Screening crystals of space group Cm that contain sulfur for a target band gap

The question is which of 11 crystals of space group Cm that contain sulfur has a band gap of 1.0 eV, within 0.1 eV. The band gap is calculated one candidate at a time with PBE in VASP.

Each candidate's mean atomic mass is already known. The table below shows these values.

<table>
<tr><th>candidate</th><th>mean atomic mass (u)</th></tr>
<tr><td>Zn3Hg2Te2Se2S</td><td>104.3</td></tr>
<tr><td>Ge2Bi2Te3S2</td><td>112.2</td></tr>
<tr><td>Zn3Cd5S8</td><td>63.4</td></tr>
<tr><td>ZrSi2SnSO7</td><td>34.2</td></tr>
<tr><td>Lu4S3O3</td><td>84.4</td></tr>
<tr><td>Cd3SeS2</td><td>80.1</td></tr>
<tr><td>Hg3SeS2</td><td>124.1</td></tr>
<tr><td>Zn3SeS2</td><td>56.5</td></tr>
<tr><td>Hg4Se3S</td><td>133.9</td></tr>
<tr><td>CdPbS2</td><td>95.9</td></tr>
<tr><td>SiGe2SnS5</td><td>50.3</td></tr>
</table>

Earlier results for crystals of space group Cm that contain sulfur show that those with a higher mean atomic mass mostly have a smaller band gap. This trend guides the choice of candidates. The first candidate is Zn3SeS2. Its band gap comes out as 1.6 eV. The value is above the target. The next candidate needs a higher mean atomic mass. Lu4S3O3 has 84.4 u and gives 1.9 eV. For Lu4S3O3, the result went the wrong way. The mean atomic mass alone does not determine the outcome. Since the result is above the target, we pick Hg3SeS2, with a higher mean atomic mass of 124.1 u. Result: 0.0 eV. From a linear estimate through the last two points, the target lies at a mean atomic mass of about 103.2 u. Zn3Hg2Te2Se2S, at 104.3 u, comes closest and returns 0.0 eV. The result falls short of the target. So we choose CdPbS2, whose mean atomic mass is lower at 95.9 u. Its result is 1.0 eV. This crystal fulfils the target of 1.0 eV. The search is complete.